Question: what thickness of a film with (100) faces gives AlGa2As3 (Imm2) an ionisation energy of 5.033 eV, within 0.005 eV? Runs at several settings with PBE+D3(BJ) in SIESTA 5.4.2 answer it. The crystal structures were relaxed beforehand with PBEsol, a different method from the one used for these values. The calculations are limited to 4, 6, 8.1 and 10.1 Å, and no other settings are possible.

The first run, at 6 Å, gives 5.046 eV. This is too high, and one run does not show which way to go, so a second run is made at 4 Å. It gives 5.269 eV. The value moved further from the target, so the next setting, 8.1 Å, lies on the other side. It gives 5.033 eV. With this, the target 5.033 eV is met within the tolerance. The search is complete.

The table below lists all runs described above, in the order in which they were made.

```
thickness (Å)  ionisation energy (eV)
6                               5.046
4                               5.269
8.1                             5.033
```